Here 14 crystals of space group P4/mmm are screened for a formation energy of -3.004 eV/atom, with a tolerance of 0.100 eV/atom, by calculating one candidate after the other with r2SCAN in GPAW.

The mean atomic mass is already known for every candidate and is listed below.

<table>
<tr><th>candidate</th><th>mean atomic mass (u)</th></tr>
<tr><td>Ge2SnSe3</td><td>83.48</td></tr>
<tr><td>LaYN2</td><td>63.96</td></tr>
<tr><td>IrRu</td><td>146.64</td></tr>
<tr><td>MnPt</td><td>125.01</td></tr>
<tr><td>Sr2TiSnO6</td><td>43.78</td></tr>
<tr><td>HfGeSO2</td><td>63.04</td></tr>
<tr><td>Ge2SnTe3</td><td>107.80</td></tr>
<tr><td>TiCoF6</td><td>27.60</td></tr>
<tr><td>Ge2SnS3</td><td>60.02</td></tr>
<tr><td>YSc5N6</td><td>33.14</td></tr>
<tr><td>YMg2SbC</td><td>54.26</td></tr>
<tr><td>ZrSiC2</td><td>35.83</td></tr>
<tr><td>SrNb2PbO6</td><td>57.66</td></tr>
<tr><td>RbWN2F</td><td>63.26</td></tr>
</table>

Among crystals of space group P4/mmm, earlier results indicate that a higher mean atomic mass usually goes with a higher formation energy. That trend is used to guide the search. For the first candidate, YSc5N6, the calculated formation energy is -2.114 eV/atom. That is too high, so the next candidate should have a mean atomic mass that is lower: TiCoF6, with 27.60 u. It gives -3.054 eV/atom. That matches the target of -3.004 eV/atom, and the search ends after two runs.